# Share of Ni replaced by Pt and the volume per atom of YNi5 (P6/mmm): locating a target value

We want the volume per atom of YNi5 (P6/mmm) to be 18.46 Å³, within 0.20 Å³. The question is which share of Ni replaced by Pt gives this. Calculations with PET-OMat-S in UPET answer it. The runs can be done at 0, 60, 80 and 100 %. No other settings are possible.

Start with 60 %. The calculation returns 16.43 Å³. This is too low. One run does not show which way to go. So a second run is made at 0 %. It gives 13.48 Å³. The direction was wrong. A run on the other side, at 80 %, gives 17.34 Å³. The direction was right. The step was too small. A run at 100 % gives 18.38 Å³. Done. The setting 100 % gives 18.38 Å³, which meets the target of 18.46 Å³.